## The density as a selection criterion for crystals that contain nickel

The density is to be calculated with PBEsol in the unnamed plane-wave code, one crystal at a time, until one of 11 crystals that contain nickel is found with a value of 6.613 g/cm³, within 0.300 g/cm³. As a guide, the mean atomic mass of each candidate, already known, is listed in the following table.

```json
[
  {"candidate": "Ni4PdPt2", "structure": "R3m", "mean atomic mass (u)": 104.5},
  {"candidate": "NiCu3Pt", "structure": "R3m", "mean atomic mass (u)": 88.9},
  {"candidate": "InNi4Ge3", "structure": "Im-3m", "mean atomic mass (u)": 70.9},
  {"candidate": "Ni3Cu", "structure": "Cu3Au type", "mean atomic mass (u)": 59.9},
  {"candidate": "Al2CoNi", "structure": "P2_1", "mean atomic mass (u)": 42.9},
  {"candidate": "LiAlNi4Se8", "structure": "F-43m", "mean atomic mass (u)": 64.3},
  {"candidate": "FeCoNi6", "structure": "P4/mmm", "mean atomic mass (u)": 58.4},
  {"candidate": "Al3NiPt", "structure": "P3m1", "mean atomic mass (u)": 66.9},
  {"candidate": "Al2NiPt5", "structure": "I4/mmm", "mean atomic mass (u)": 136.0},
  {"candidate": "ZrNiO3", "structure": "R-3", "mean atomic mass (u)": 39.6},
  {"candidate": "Li2NiCl4", "structure": "Cmmm", "mean atomic mass (u)": 30.6}
]
```

A guide for the search comes from earlier results for crystals that contain nickel. Within this group, a higher mean atomic mass mostly goes with a higher density.

Candidate 1 is NiCu3Pt, giving 12.171 g/cm³.

The value is too high, so the search turns to a lower mean atomic mass: Al2CoNi, at 42.9 u, gives 5.997 g/cm³.

The value is too low. We move to a higher mean atomic mass and take FeCoNi6 (58.4 u), which gives 9.217 g/cm³.

The search ends here without a match. From the results so far and the rule that guided the search, the wanted crystal should have a mean atomic mass between 42.9 u and 58.4 u, but none of the untried candidates falls in that range. The closest result was that of Al2CoNi, with 5.997 g/cm³.